**Which biaxial strain in the (110) plane gives Ba2ZrTiO6 (Fm-3m) the density I wanted**

I searched for the biaxial strain in the (110) plane at which the density of Ba2ZrTiO6 (Fm-3m) comes to 5.891 g/cm³, with a tolerance of 0.010 g/cm³, running PBE in CP2K. I can only run the calculations at -1.6, -0.8, 0, +0.8 and +1.6 %, so the answer has to come from one of those settings.

At -1.6 % the first calculation gives 6.096 g/cm³. The current value is too high. I went to -0.8 % because stretching a crystal usually lowers its density, and that run returned 6.028 g/cm³.

A linear estimate from the last two runs gives roughly +0.81 %, so the next run was at +0.8 %, the closest I can do, with 5.895 g/cm³. That falls inside the tolerance, and the search took three runs in total.

I've put every run from above into the table below, in chronological order.

| strain (%) | density (g/cm³) |
|---|---|
| -1.6 | 6.096 |
| -0.8 | 6.028 |
| 0.8 | 5.895 |